At which biaxial strain in the (100) plane does the density of MnGaGe (P4/nmm) reach 7.28 g/cm³, within 0.01 g/cm³? I answer this with PET-OMat-S calculations in UPET. I can give results for -1, -0.5, 0, +0.5 and +1 % only, since these are the settings at which runs are possible.

At +1 %, the first result is 7.15 g/cm³. So far the result is too low, and stretching a crystal usually lowers its density. I therefore tried 0 % next and got 7.21 g/cm³. A straight line through the last two runs reaches the target at about -1.17 %. The nearest available setting is -1 %, which gives 7.27 g/cm³. This falls within the tolerance, so I ended the search.